# Matching a set volume per atom for Ga2SbAs (P-4m2) by varying the pressure

To find the pressure giving Ga2SbAs (P-4m2) a volume per atom of 20.854 Å³ (tolerance 0.050 Å³), a series of PBE calculations was carried out in GPAW 26.7.0. Calculations are available only at 0, 1, 2 and 3 GPa.

A first run at 2 GPa yields 21.127 Å³. At this stage the result is too high. It is known that pressure lowers the volume per atom, so the search moved to 3 GPa, which gave 20.826 Å³. The result is within the tolerance, and no further runs are needed.